**Adjustment of pressure to reach a target volume per atom in Cu2SbBr (P3m1)**

To establish the pressure that gives Cu2SbBr (P3m1) a volume per atom of 21.884 Å³, within 0.090 Å³, a series of LDA calculations is run in SIESTA. Calculations are available only at 0, 0.5, 1 and 2 GPa.

Starting at 0 GPa, the calculation gives 22.587 Å³. Pressure lowers the volume per atom, as is known. As the value so far is too high, the search continues with 0.5 GPa, which produces 22.298 Å³. The last two results, joined by a straight line, point to about 1.22 GPa. The nearest available setting is used, at 1 GPa, and gives 22.041 Å³. The change was in the right direction, though insufficient. Continuing further, a run at 2 GPa gives 21.607 Å³. No available setting meets the target. The results for the adjacent settings 1 GPa and 2 GPa bracket 21.884 Å³, yet both fall outside the tolerance. The nearest result is that of 1 GPa, namely 22.041 Å³, and a straight line between the two results reaches the target at roughly 1.36 GPa.

For reference, all runs are collected in the table below in chronological order.

| pressure (GPa) | volume per atom (Å³) |
|---|---|
| 0 | 22.587 |
| 0.5 | 22.298 |
| 1 | 22.041 |
| 2 | 21.607 |